Screening films that contain phosphorus for a target electron affinity

Among 10 films that contain phosphorus, the workflow seeks one with an electron affinity within 0.05 eV of 4.58 eV, calculating the electron affinity with HSE06 in VASP 6.6.1 for one candidate at a time. Structure relaxation was done separately, with LDA.

From earlier calculations, the candidates have the following values of band gap:

```
candidate         crystal structure                    film  band gap (eV)
Os2P2NCl(010)                    Pc                   5.6 Å           0.76
GaInAsP(11-20)                  R3m                   6.1 Å           0.88
Al2PN(11-20)                   P3m1                   3.4 Å           3.61
AlP(110)                zinc blende                   9.6 Å           1.67
Ga4BiSbP2(11-20)                  –  8 Å, Bi at the surface           1.41
In3As2P(010)                   Imm2                   6.3 Å           1.06
Ga4SbAsP2(11-20)                  –  8 Å, As at the surface           1.59
In3SbAsP(100)                  Imm2                   8.6 Å           1.40
AlGaPN(11-20)                  P3m1                   8.6 Å           2.08
Ga3SbP2(11-20)                 P3m1                   4.0 Å           2.32
```

Among films that contain phosphorus, earlier results show that a larger band gap mostly goes with a smaller electron affinity. This guides the choice of candidates. First, Al2PN(11-20) is calculated. Its electron affinity is 2.78 eV. Too low. A candidate with a smaller band gap is next, In3SbAsP(100) (1.40 eV), which gives 3.64 eV. To raise the result, Os2P2NCl(010) is tried, with a smaller band gap of 0.76 eV. It gives 4.67 eV. The linear estimate from the last two results is a band gap of about 0.82 eV. The closest candidate left is GaInAsP(11-20), at 0.88 eV, which gives 4.57 eV. This crystal is the match, found after four runs.